For CuBC4N4 (P-43m), the biaxial strain in the (111) plane is varied until the maximum zone-centre phonon frequency without LO shift comes to 2359.05 cm⁻¹, within 0.70 cm⁻¹. The calculations use N12 in VASP. The choice of setting is restricted to -2.4, -1.2, 0, +1.2 and +2.4 %.

The first run, at 0 %, gives 2361.63 cm⁻¹.

Since one run cannot show the direction, and the value is above the target, the next run is at +2.4 %. It yields 2357.39 cm⁻¹.

From the last two runs, a linear estimate gives roughly +1.5 %. The closest setting that can be used is +1.2 %. It yields 2360.92 cm⁻¹.

+1.2 % and +2.4 % are adjacent and their results straddle 2359.05 cm⁻¹. Neither is close enough. +2.4 % gives the smaller deviation, with 2357.39 cm⁻¹. On a straight line, 2359.05 cm⁻¹ would be reached at about +1.8 %.